Locating a prescribed electron affinity among films with (11-20) faces that contain tellurium

A search was undertaken among 13 films with (11-20) faces that contain tellurium for an electron affinity of 4.56 eV, within 0.03 eV. Candidates are treated individually, with PBE in GPAW 26.7.0. Earlier calculations provide the band gap for every candidate, as set out in the following table.

| candidate | crystal structure | film | band gap (eV) |
|---|---|---|---|
| MgSnTeC(11-20) | R3m | 7.8 Å | 0.21 |
| HgZnTe2(11-20) | R3m | 4.5 Å | 1.70 |
| LiInTe2(11-20) | P3m1 | 4.6 Å | 2.06 |
| AgInTe2(11-20) | R3m | 4.7 Å | 1.47 |
| TlSbTe2(11-20) | R-3m | 4.5 Å | 1.19 |
| ZnCd2TeSe2(11-20) | P3m1 | 6.6 Å | 1.49 |
| CdHgTeSe(11-20) | R3m | 9.1 Å | 0.97 |
| ZnHgTeS(11-20) | R3m | 4.3 Å | 1.68 |
| Be2Cd2TeS3(11-20) | P3m1 | 7.8 Å | 1.69 |
| Ge2SnTe3(11-20) | – | 13 Å, Sn at the surface | 0.19 |
| ZnCdTe2(11-20) | R3m | 6.8 Å | 1.57 |
| LiGaTe2(11-20) | R3m | 11.0 Å | 0.68 |
| Sn2TeSe(11-20) | R-3m | 4.4 Å | 1.09 |

The choice among the candidates draws on earlier results for films with (11-20) faces that contain tellurium, in which those with a larger band gap mostly have a smaller electron affinity. The first candidate is ZnCd2TeSe2(11-20), whose electron affinity comes out as 4.03 eV. The result lies below the target. Accordingly, LiGaTe2(11-20) was selected, whose band gap of 0.68 eV is smaller. Its calculation yielded 4.54 eV. This crystal meets the requirement, and the search is accordingly closed.